Biaxial strain in the (0001) plane as a handle on the strain normal to the plane of Al3Ga2BN6 (P31m)

Here's the question: at which biaxial strain in the (0001) plane does the strain normal to the plane of Al3Ga2BN6 (P31m) reach -1.09 %, to within 0.10 %? We answer it with PBEsol calculations in VASP. Before guessing, remember that the setting can only be -2, -1, +1 and +2 %, because those are the runs we are able to do.

We start at -1 % and get 0.50 %. With the value too high, and given that a crystal that is stretched in a plane usually gets thinner across it, the next setting to try is +1 %. It gives -0.50 %. A linear estimate from the last two runs points to about +2.2 %. Taking the nearest available setting, +2 %, we get -1.02 %. That is within the tolerance, so we stop.